The task is to find, among 13 crystals that contain sulfur, a crystal with a band gap of 1.216 eV give or take 0.080 eV. We work through the candidates one by one, using WC in Quantum ESPRESSO. Before these calculations, all structures were relaxed with PBEsol. The following table gives the known mean atomic mass for every candidate.

```
candidate,structure,mean atomic mass (u)
CdCu3S4,P3m1,53.91
SnS2,rutile,60.94
Cd4TeS3,P-4m2,84.18
Zn2SeS,P-4m2,60.45
Na4Mg2SeS3,Fmm2,31.57
NaNbSO2,P4/mmm,35.99
Mg2ZnCdS2O2,Pm,40.31
MgCd2SeS2,I-4m2,65.37
Ag3AsS3,R3c,70.67
ZnS,zinc blende,48.72
ZnPb2SeS2,P-3m1,103.81
RbScS2,R-3m,48.64
TaVS5,I4mm,56.03
```

Among crystals that contain sulfur, a higher mean atomic mass usually goes with a smaller band gap, according to earlier results. This helps us decide which candidate to try next.

The search opens with ZnS, whose calculated band gap is 2.017 eV.

Too high. The next candidate should have a higher mean atomic mass, so we pick MgCd2SeS2, with 65.37 u, and get 1.256 eV.

That makes this crystal the one we wanted, and the search is done.